Which of 12 crystals of space group P-4m2 has a volume per atom of 33.2 Å³, within 0.9 Å³? The volume per atom is calculated for one candidate at a time, with PBE in the unnamed code. Known beforehand is the mean atomic mass of each candidate:

| candidate | mean atomic mass (u) |
|---|---|
| ZnCd5Se6 | 91.77 |
| MgHgSe2 | 95.71 |
| Zr2Si2C | 50.13 |
| BaCd3Se4 | 98.81 |
| ZnCd3Te4 | 114.13 |
| MgZn5O6 | 37.27 |
| In2BiP | 117.40 |
| Cd4Se | 105.72 |
| MgB2 | 15.31 |
| Al3InN4 | 31.47 |
| Ga3AsP2 | 57.67 |
| Zn2Si3N3 | 32.13 |

We can use a trend here. Earlier results for crystals of space group P-4m2 show that the volume per atom is mostly larger where the mean atomic mass is higher. This points to the next candidate. The search begins with MgZn5O6. It gives 12.3 Å³. Below target, so the search turns to a higher mean atomic mass. In2BiP has 117.40 u and gives 32.7 Å³. It meets the tolerance. This crystal is the answer, found after two runs.